## Picking one of the films that contain calcium by its density of states near the Fermi level

Task: among 16 films that contain calcium, locate one whose density of states near the Fermi level lies within 0.020 states/eV per atom of 0.722 states/eV per atom. Each candidate gets its own r2SCAN calculation in the unnamed plane-wave code.

Below, the table gives each candidate with its mean nearest-neighbour distance from earlier calculations.

| candidate | crystal structure | film | mean nearest-neighbour distance (Å) |
|---|---|---|---|
| CaCu2O3(100) | Pmmn | 6.1 Å | 1.91 |
| CaZnNiP2(100) | I-4m2 | 5.8 Å | 2.42 |
| Ca5Co6Ni4Si10(100) | – | 10 Å, Ni at the surface | 2.37 |
| BaCa5(010) | C2/m | 12.0 Å | 3.96 |
| CaMg2(10-10) | P6_3/mmc | 16.2 Å | 3.24 |
| CaSiGe(11-20) | R3m | 7.8 Å | 2.58 |
| CaLi2(10-10) | P6_3/mmc | 5.3 Å | 3.17 |
| CaGa2(10-10) | P6_3/mmc | 3.8 Å | 2.64 |
| Ba6Ca4Pd5O15(100) | – | 10 Å, Ca at the surface | 2.19 |
| CaRu4Sn6(001) | I-42m | 14.7 Å | 2.67 |
| CaRuO3(100) | Pnma | 11.1 Å | 2.02 |
| Ca5Co6Pd4Si10(100) | – | 10 Å, Pd at the surface | 2.42 |
| Ca2CuO3(100) | Immm | 8.1 Å | 2.00 |
| Ba5CaAl4Si4(010) | – | 10 Å, Ca at the surface | 2.87 |
| CaNiGe(100) | P4/nmm | 6.2 Å | 2.52 |
| CaCo2Si2(100) | I4/mmm | 11.5 Å | 2.38 |

Within films that contain calcium, earlier results show that a larger mean nearest-neighbour distance mostly means a higher density of states near the Fermi level. The search relies on this rule for these crystals only.

We begin the search at CaGa2(10-10), which yields 0.600 states/eV per atom.

Too low. We pick Ba5CaAl4Si4(010) with a larger mean nearest-neighbour distance of 2.87 Å and obtain 0.589 states/eV per atom.

Against expectation, Ba5CaAl4Si4(010) takes us further from the target. Clearly the mean nearest-neighbour distance is not the only factor. We carry on. We need a higher value and turn to CaLi2(10-10), with a larger mean nearest-neighbour distance of 3.17 Å. It returns 0.735 states/eV per atom.

We stop at CaLi2(10-10), whose value of 0.735 states/eV per atom meets the target. The search takes three runs.